To find the biaxial strain in the (010) plane giving MgCd5S6 (Cm) a mean nearest-neighbour distance of 2.4804 Å (tolerance 0.0010 Å), a series of PBEsol calculations was carried out in VASP. Calculations are available only at -3.6, -2.4, -1.2 and 0 %.

The initial calculation, at 0 %, returns 2.4913 Å. At this stage the result is too high. It is known that stretching a crystal usually moves its atoms apart, so the search moved to -2.4 %, which gave 2.4715 Å. The last two runs, joined by a straight line, reach the target at approximately -1.3 %. The next run is therefore at -1.2 %, which gives 2.4808 Å. This lies within the tolerance, so the search ends here.

The table below gives every run, in chronological order.

```
strain (%),mean nearest-neighbour distance (Å)
0,2.4913
-2.4,2.4715
-1.2,2.4808
```